### A search among crystals of space group I-42d for a given band gap

The task is to find, among 14 crystals of space group I-42d, one with a band gap of 3.367 eV ± 0.100 eV. Candidates are calculated one by one with PBE in CP2K 2026.2. Before these calculations, all crystal structures had been relaxed with PBEsol.

For all candidates the mean atomic mass is known in advance.

| candidate | mean atomic mass (u) |
|---|---|
| ZnGeP2 | 49.99 |
| GeSe2 | 76.86 |
| MgCdTe2 | 97.98 |
| GaInP2 | 61.62 |
| KInS2 | 54.51 |
| SiS2 | 30.74 |
| LiAgF2 | 38.20 |
| Zn2SiO4 | 31.83 |
| CuBS2 | 34.62 |
| LiPN2 | 16.48 |
| GaAgTe2 | 108.20 |
| In2AsN | 79.64 |
| TaNbGa2O8 | 45.11 |
| GaAlP2 | 39.66 |

For crystals of space group I-42d, earlier results link mean atomic mass and band gap. A higher mean atomic mass usually comes with a smaller band gap. The next candidate is chosen on this basis.

1. First comes CuBS2, with a band gap of 1.697 eV.
2. The value is too low. So the next pick is LiPN2, whose mean atomic mass is lower, at 16.48 u. It gives 3.805 eV.
3. A straight line through the last two results puts the target at a mean atomic mass of about 20.25 u. Of the candidates left, SiS2 is closest, at 30.74 u. It gives 3.136 eV.

The search ends without a match. The results so far and the rule behind the search put the wanted mean atomic mass between 16.48 u and 30.74 u. No untried candidate falls in that range. The closest result was for SiS2, at 3.136 eV.